The question here is which of 12 crystals that contain oxygen has an elastic constant C11 of 91 GPa, within 10 GPa. We calculate the elastic constant C11 for one candidate at a time, using SevenNet-l3i5 in SevenNet 0.13.0.

We start from results that are already available. Earlier calculations give the following values of formation energy for the candidates.

| candidate | structure | formation energy (eV/atom) |
|---|---|---|
| Zn4AlInO7 | P6_3/mmc | -1.763 |
| Ba2SrZr3O9 | P4/mmm | -3.218 |
| In2O3 | R-3c | -1.563 |
| BaGeO3 | cubic perovskite | -2.073 |
| HfZnO3 | R3c | -2.640 |
| Y6O | P-31m | -0.994 |
| ZnIn2SiO6 | R-3 | -1.745 |
| BaSr5GaBiO2 | P4/mmm | -1.419 |
| TlBiSeO | P4/mmm | -0.223 |
| Mg2GeO4 | I-42d | -2.297 |
| Lu2Zr2O7 | Fd-3m | -3.399 |
| Hf2SiGeO8 | I-4 | -2.850 |

In crystals that contain oxygen, as earlier results show, the elastic constant C11 mostly decreases as the formation energy becomes higher. This served as our guide in the search.

The search begins with ZnIn2SiO6. Its elastic constant C11 is 281 GPa.

Since the value is too high, the next choice is TlBiSeO, with a higher formation energy of -0.223 eV/atom. Its result is 93 GPa.

This crystal is the one the search was after. Finding it took two runs in total.